Finding the thickness of a film with (010) faces that gives SiO2 (Pna2_1) a chosen mean nearest-neighbour distance

The question here is at which thickness of a film with (010) faces the mean nearest-neighbour distance of SiO2 (Pna2_1) comes within 0.001 Å of 1.602 Å. I answered it with MACE-MPA-0 calculations in MACE 0.3.16. Only the settings 7.1, 10.7, 14.2 and 17.8 Å are open to calculation here.

A first calculation at 14.2 Å gives 1.607 Å. Too high, but from one run alone I could not tell which way to move. A second run at 17.8 Å gives 1.610 Å. The last step went the wrong way, so I ran 7.1 Å, on the other side. It gives 1.592 Å. With the target between the values at 7.1 Å and 14.2 Å, I chose 10.7 Å for the next run. It gives 1.602 Å. With this result the search is finished, after four runs in total.